Finding the pressure at which Ba2CaTeO6 (Fm-3m) reaches a target lattice parameter a

Which pressure gives Ba2CaTeO6 (Fm-3m) a lattice parameter a of 8.35 Å, within 0.01 Å? Runs with PET-OMat-S+D3(BJ) in UPET 0.3.1 are carried out until this is settled. The setup permits calculations at 0, 3, 6 and 12 GPa, and no other values can be chosen.

A first calculation is made at 6 GPa. The result is 8.31 Å.

Because the current value is too low and pressure usually shortens the lattice parameters, the setting is moved accordingly. The run at 3 GPa gives 8.37 Å. Although the target of 8.35 Å lies between the results for 3 GPa and 6 GPa, which are adjacent among the available settings, neither is close enough. Setting 3 GPa comes closest, with 8.37 Å. Interpolating linearly, the target would be reached at about 4.0 GPa.